# Determination of the biaxial strain in the (0001) plane at which BaAlSi (P-6m2) attains a prescribed density

For BaAlSi (P-6m2), the biaxial strain in the (0001) plane is sought at which a density of 3.92 g/cm³ is obtained, with a tolerance of 0.01 g/cm³. All runs were carried out with r2SCAN+D3(BJ) in GPAW 26.7.0. The settings accessible to the calculations are restricted to -1.5, -1, -0.5 and 0 %.

The initial run is performed at 0 % and gives 3.86 g/cm³. Because stretching a crystal usually lowers its density, and the current value is too low, the search was moved to -0.5 %. There, 3.89 g/cm³ was obtained. A straight line through the last two results reaches the target at about -1.00 %. The nearest available setting, -1 %, gives 3.92 g/cm³. This is within the tolerance of the target, 3.92 g/cm³, and the search was ended after three runs.